Which of 9 crystals that contain sulfur has an effective hole mass of 0.188 mₑ, within 0.040 mₑ? The effective hole mass is calculated for one candidate at a time with PW91 in GPAW. All calculations use structures relaxed beforehand with PBE.

Known values of band gap, from earlier calculations, are collected in the table below for all candidates.

<table>
<tr><th>candidate</th><th>structure</th><th>band gap (eV)</th></tr>
<tr><td>Mg2Zn2SeS3</td><td>Amm2</td><td>2.074</td></tr>
<tr><td>Si2SnS6</td><td>C2</td><td>1.401</td></tr>
<tr><td>Pb8Te3Se4S</td><td>P3m1</td><td>0.957</td></tr>
<tr><td>Cu4SeS</td><td>Amm2</td><td>0.415</td></tr>
<tr><td>Zn6Te4SeS</td><td>C222</td><td>0.963</td></tr>
<tr><td>TiPt2SnS8</td><td>C2/m</td><td>0.377</td></tr>
<tr><td>MgZn2Hg3S6</td><td>P3m1</td><td>0.309</td></tr>
<tr><td>AgHgAsS3</td><td>Cc</td><td>1.200</td></tr>
<tr><td>ZrHfS3O</td><td>Immm</td><td>0.503</td></tr>
</table>

Since earlier results for crystals that contain sulfur show a larger effective hole mass mostly where the band gap is larger, the candidates are chosen with this in mind.

Starting with AgHgAsS3, the calculation gives 1.149 mₑ.

The next candidate, MgZn2Hg3S6, has a smaller band gap (0.309 eV), as the last result was too high. It gives 0.185 mₑ.

Since the result falls within the tolerance of the target, this crystal is the answer and the search ends.